Question: which of the 12 crystals of space group Im-3m reaches a transverse speed of sound of 2.27 km/s, within 0.07 km/s? It is answered by calculating one candidate at a time with PET-OMAD-S in UPET 0.3.1. From earlier calculations, the candidates have the mean nearest-neighbour distances shown in the table.

| candidate | mean nearest-neighbour distance (Å) |
|---|---|
| Sc4CuRu3 | 2.75 |
| Al3Ru4Ge | 2.57 |
| LiSc3Pd4 | 2.78 |
| Al4Ni3Os | 2.51 |
| Ti4FeRe3 | 2.64 |
| Cs4IBr3 | 3.74 |
| Al4Co3Os | 2.49 |
| Al4Rh3Ir | 2.58 |
| Mg4AuRh3 | 2.70 |
| Y3ScAg4 | 3.06 |
| Al4CoRu3 | 2.55 |
| Nb7Au | 2.82 |

Earlier results for crystals of space group Im-3m show that those with a larger mean nearest-neighbour distance mostly have a lower transverse speed of sound. This guides the choice of the next candidate.

First comes Y3ScAg4. Its transverse speed of sound is 2.00 km/s. Since the value is too low, the search moves to a smaller mean nearest-neighbour distance. The choice is Nb7Au (2.82 Å), which gives 2.24 km/s. Match found. The search is complete after two runs.